# Matching a target Poisson's ratio of K2Se (antifluorite) through adjustment of the biaxial strain in the (001) plane

Calculations with PBEsol in Quantum ESPRESSO 7.5 are used to find the biaxial strain in the (001) plane at which the Poisson's ratio of K2Se (antifluorite) matches 0.2825, with a tolerance of 0.0010. Runs were possible at -1.6, -0.8, 0, +0.8 and +1.6 % only, and the discussion below is confined to these settings.

As a starting point, the calculation at 0 % gives 0.2900. The value lies above the target. To establish the direction of the dependence, the calculation is repeated at +0.8 %, where the result is 0.2828. As this value is within the tolerance of the target, the search is concluded, having required two runs in total.